Using r2SCAN in GPAW, we calculate the effective hole mass of 10 crystals of three elements one at a time until one comes to 0.8 mₑ, within 0.1 mₑ.

For reference, the table below lists the minimum direct gap of every candidate, taken from earlier calculations.

| candidate | minimum direct gap (eV) |
|---|---|
| Ga4InN5 (I-4) | 1.56 |
| RbICl2 (R-3m) | 2.64 |
| CsNa2P (Heusler) | 1.54 |
| Zn5SeS4 (Imm2) | 2.39 |
| Ba3SeO2 (P-3m1) | 2.11 |
| ZnHgSe2 (P3m1) | 0.31 |
| Si5SnC6 (P3m1) | 2.96 |
| BaTiO3 (I4/m) | 2.93 |
| LuBO3 (R-3c) | 6.11 |
| Zn2As2O7 (C2/m) | 3.17 |

For crystals of three elements, previous results suggest that the effective hole mass is mostly larger where the minimum direct gap is larger. The choice is guided by this.

1. We calculate ZnHgSe2 first and obtain 0.1 mₑ.
2. To bring the value up, we pick Ba3SeO2, whose minimum direct gap of 2.11 eV is larger. This yields 0.8 mₑ.

For Ba3SeO2 we obtain 0.8 mₑ, close enough to 0.8 mₑ, and the search ends after two runs.